### Finding the biaxial strain in the (0001) plane that gives WMoTe2SeS (P3m1) the wanted band gap

The aim here is to find the biaxial strain in the (0001) plane at which WMoTe2SeS (P3m1) has a band gap of 0.457 eV, to within 0.010 eV, using r2SCAN in VASP. Before these calculations, all structures were relaxed with rev-vdW-DF2. The choice is restricted to the settings 0, +0.5, +1 and +1.5 %, since runs are possible at these values only.

At +0.5 %, the starting point, the result is 0.540 eV. Since the result is too high and the direction is not yet known, a second run at 0 % is needed. It yields 0.624 eV. A straight line through the last two runs reaches the target at about +0.99 %. The nearest available setting is +1 %, which gives 0.460 eV. This run meets the target. At +1 % we obtain 0.460 eV, and the search ends after three runs.

For reference, every run described above is collected in the following table, in the order it was carried out.

| strain (%) | band gap (eV) |
|---|---|
| 0.5 | 0.540 |
| 0 | 0.624 |
| 1 | 0.460 |